### Choosing the pressure at which Ba2ZrTiO6 (Fm-3m) attains a required lattice parameter a

For Ba2ZrTiO6 (Fm-3m), which pressure gives a lattice parameter a of 8.0764 Å, within 0.0100 Å? We answer this with calculations in LAMMPS, using rigid-ion Morse. A run may be requested at 0, 5, 10 and 20 GPa, but not at any other setting.

The first run, at 20 GPa, gives 7.9336 Å. The current value is too low. It is known that pressure usually shortens the lattice parameters, so the appropriate next step is 5 GPa, for which the value is 8.1105 Å. A straight line through the last two runs reaches the target at about 7.9 GPa. The nearest available setting is 10 GPa, which gives 8.0448 Å. The search ends without a setting that fits. Between 5 GPa and 10 GPa, which sit next to each other among the available settings, the results bracket 8.0764 Å but both miss the tolerance. The nearer one is 10 GPa, giving 8.0448 Å, and a straight-line estimate places the target at about 7.6 GPa.